### Tuning the band gap of ScCu3Se3 (R-3) through the biaxial strain in the (0001) plane

This search targets a band gap of 1.09 eV (within 0.01 eV) for ScCu3Se3 (R-3) by varying the biaxial strain in the (0001) plane. All runs use r2SCAN+rVV10 in VASP. The geometries come from an earlier relaxation with r2SCAN, not from the method used for the properties. For this question I was limited to -1.5, 0, +1.5 and +3 %.

The initial run at 0 % gives a value of 1.03 eV. This is too low, and a single run does not show which direction to take, so I run a second calculation at -1.5 %. It gives 0.96 eV. From a linear estimate based on the last two runs, I expect the target near +1.3 %. I run the closest available setting, +1.5 %, and obtain 1.09 eV. The result agrees with 1.09 eV within the tolerance, which concluded the search. In total I made three runs.